The aim is to find the pressure at which TaNbSe3 (P2_1/m) has a density of 8.67 g/cm³ to within 0.03 g/cm³, using PBE in GPAW. Calculations can only be run at the following settings: 0, 2, 4 and 6 GPa.

The first run, at 0 GPa, gives 8.27 g/cm³.

The value so far is too low. Since pressure raises the density, the next run uses 4 GPa, which gives 8.69 g/cm³. That is within the tolerance of the target, so the search stops here.